The aim here is to find the strain along [010] under uniaxial stress at which the uniaxial stress of PH20C20S12O4F6 (P-1) reaches -0.17 GPa, within 0.02 GPa. The calculations use r2SCAN+D4 in the unnamed plane-wave code. Only the settings -1.5, -0.75, +0.75 and +1.5 % were available for the calculations.

Our first run is at -0.75 %, and it comes out at -0.11 GPa. The value so far is too high. Since more stretching needs more tensile stress, the next setting should lie on the side that corrects this, so we try -1.5 %, which gives -0.17 GPa. With this result inside the tolerance, we can stop the search.